At which biaxial strain in the (001) plane does the electronic permittivity of BaSrTi2O6 (Cm) reach 5.89, within 0.04? This was determined with PBEsol calculations in the unnamed code. Runs are restricted to 0, +1.5, +3 and +4.5 %.

At +4.5 %, the initial value is 5.37.
Here the opening run sat at a limit of the range and came out too low. The search therefore turns to the remaining side, where +3 % gives 5.60.
From a straight line through the two most recent results, the target should be met at roughly +1.1 %. At +1.5 %, the nearest available setting, the result is 5.88.
That is close enough to 5.89, and the search concludes after three runs.

All runs described above are listed below in the order in which they were made.

```
strain (%)  electronic relative permittivity
4.5                                     5.37
3                                       5.60
1.5                                     5.88
```